In this exercise, the band gap of 11 crystals of space group P-4m2 that contain phosphorus is calculated candidate by candidate with HSE06 in VASP 6.6.1, until one is found at 0.41 eV within 0.07 eV. The geometries were not optimized anew: they had been relaxed beforehand with PBE.

Each candidate's mean atomic mass is known already, and the table below lists it.

```
candidate   mean atomic mass (u)
In4SbAsP2                  89.74
InBP2                      46.89
Ga4AsP3                    55.84
B2PN                       16.65
Ca2PbP2                    69.86
Ba2PbP2                   108.76
Na2InCuP2                  47.72
In4AsP3                    78.39
Zn2HgSn3P6                 72.78
Al4AsP3                    34.47
Li2Zn2AsP                  41.76
```

The choice is guided by a tendency seen in earlier results for crystals of space group P-4m2 that contain phosphorus: a higher mean atomic mass mostly goes with a smaller band gap.

The first calculation, for Ba2PbP2, yields a band gap of 0.17 eV.

This is too low, so a crystal with a lower mean atomic mass is taken next: In4SbAsP2, with a mean atomic mass of 89.74 u. It gives 0.39 eV.

The value is within the tolerance of the target, and this crystal is the one sought.